# Finding the biaxial strain in the (0001) plane that gives Si3Ge4 (R3m) a chosen mean nearest-neighbour distance

Runs in UPET with PET-MAD-S 1.6 are used to find the biaxial strain in the (0001) plane at which the mean nearest-neighbour distance of Si3Ge4 (R3m) comes to 2.373 Å, to within 0.002 Å. The choice is restricted to -3.6, -2.4, -1.2 and 0 %.

At 0 %, the first calculation gives 2.398 Å.

-2.4 % is tried next because the value so far is too high and stretching a crystal usually moves its atoms apart. The result is 2.374 Å.

That is within the tolerance, so the search ends here.